Tuning of the density of Cd3Te2S (I-4m2) by biaxial strain in the (100) plane

For Cd3Te2S (I-4m2), the biaxial strain in the (100) plane giving a density of 5.493 g/cm³ within 0.010 g/cm³ is located with Stillinger-Weber calculations in LAMMPS. Calculations can be carried out only at -1, 0, +1 and +2 %.

Starting at 0 %, the result is 5.625 g/cm³. It is known that stretching a crystal usually lowers its density. With the current value too high, +1 % was therefore chosen next, and 5.557 g/cm³ was obtained.

Linear estimation from the last two runs gives about +1.9 %. The run is made at +2 %, the closest available, with the result 5.494 g/cm³. This is within the tolerance, and the search ends.